# Search for the biaxial strain in the (010) plane that gives W2MoO9 (Cmmm) a target density

At which biaxial strain in the (010) plane does W2MoO9 (Cmmm) have a density of 5.559 g/cm³? A deviation of up to 0.020 g/cm³ is accepted. The search uses PET-OMat-S calculations run in UPET. No runs can be made at settings other than -4.5, -3, -1.5 and 0 %.

The first run is made at −4.5 %. It gives 5.862 g/cm³. The last result was too high. It follows from physics that stretching a crystal usually lowers its density. The search accordingly proceeds to −1.5 %. The run gives 5.566 g/cm³. The tolerance is met. The search concludes with two runs in total.